The task is to locate the pressure at which Zn3CdSe2S2 (P3m1) reaches a band gap of 1.891 eV, with a tolerance of 0.010 eV. Calculations were done with HSE06+D3(BJ)-ATM in the unnamed code. Structures used here had been relaxed beforehand with PBE. Only the following settings can be checked: 0, 2, 4, 6 and 8 GPa.

First, at 2 GPa: 1.820 eV. Since the value is too low and the direction is not yet known, a second run was made at 0 GPa. It gives 1.746 eV. On a linear estimate the target lies at about 3.9 GPa. Running at the nearest available setting, 4 GPa, yields 1.884 eV. This lies within tolerance of the target of 1.891 eV, and the search ends after three runs.